Among 12 crystals of space group Cm, one was sought with a bulk modulus of 163.38 GPa, within 9.00 GPa. The SevenNet-l3i5 calculations, run in SevenNet, took one candidate at a time. The table below shows the volume per atom for every candidate, taken from earlier calculations.

```
candidate,volume per atom (Å³)
Zr2HfTiN4,11.56
ScAl3O6,10.57
W2MoC3,10.56
Al2Ga2InSb4As,29.85
Ga5Sb2PN2,19.25
Mg2Sn2SeS3,22.68
MgHfO3,10.96
GaInBiP,29.51
Al2GaCd3Bi3Te3,34.97
TaNbAsP,17.01
TaWMoAsP2,15.73
Sc3ZrHf4Si4Ge4,18.27
```

The choice of candidates drew on a pattern seen earlier in crystals of space group Cm: where the volume per atom was larger, the bulk modulus was mostly lower.

GaInBiP was calculated first. Its bulk modulus came to 46.24 GPa. Since the value was below the target, Ga5Sb2PN2 was tried next, with a smaller volume per atom of 19.25 Å³. The result was 56.36 GPa. Too low, and the search moved to a smaller volume per atom, choosing MgHfO3 (10.96 Å³), which gave 164.11 GPa. This was the crystal in question, since its value lay within the tolerance of the target.